You vary the biaxial strain in the (001) plane for TbTe2 (P4/nmm) until its density comes to 7.966 g/cm³ within 0.010 g/cm³. The calculations run in VASP 6.6.1 with PBEsol. You can run the calculation only at 0, +0.75, +1.5 and +2.25 %.

Run one uses 0 % and returns 8.131 g/cm³. So far the result is too high. We know that stretching a crystal usually lowers its density. This tells us which side to search, and the next run uses +1.5 %, which gives 7.971 g/cm³. The value is within the tolerance, and the search ends after two runs.